# Exercise: tuning the effective hole mass of K2CuAs (Cmcm) through the biaxial strain in the (001) plane

Problem: at which biaxial strain in the (001) plane does the effective hole mass of K2CuAs (Cmcm) reach 1.589 mₑ, within 0.004 mₑ? We answer this with calculations using PBE in VASP. Runs are possible only at the settings -2.25, -1.5, -0.75 and 0 %.

We begin at 0 %. The result is 1.675 mₑ. The first setting lies at the end of the range. Its value is too high. So the search continues on the one side that is left, with -0.75 %. This gives 1.645 mₑ. The linear estimate is -2.15 %. Of the available settings, -2.25 % is nearest. It yields 1.590 mₑ. That is close enough to 1.589 mₑ. No further run is needed.